The search covers 8 crystals of four elements, looking for an effective electron mass of 0.080 mₑ within 0.010 mₑ. I calculated the effective electron mass for one candidate at a time, with PBEsol in GPAW. Earlier calculations give the minimum direct gap for every candidate, listed here:

```
candidate,minimum direct gap (eV)
AlSnBrN2 (I-4m2),0.35
NaMgHBr2 (P2/m),3.83
YSc2InN4 (I4/mmm),0.62
Lu4Cu4Se7S (Imm2),1.26
Rb2NaAlF6 (Fm-3m),6.99
BaLaBiH8 (C2),1.35
BaSr2Ti3O9 (P-3m1),2.06
Mg6TeSeS4 (P3m1),1.13
```

For crystals of four elements, earlier results suggest a trend: the minimum direct gap and the effective electron mass tend to rise together, so those with a larger minimum direct gap mostly have a larger effective electron mass. This guides which one to pick. I started with Mg6TeSeS4, which gives 0.230 mₑ. The result is above the target. I therefore moved to a crystal with a smaller minimum direct gap, namely AlSnBrN2 (0.35 eV), which gives 0.073 mₑ. That does it: AlSnBrN2 gives 0.073 mₑ, within range of 0.080 mₑ, after two runs in total.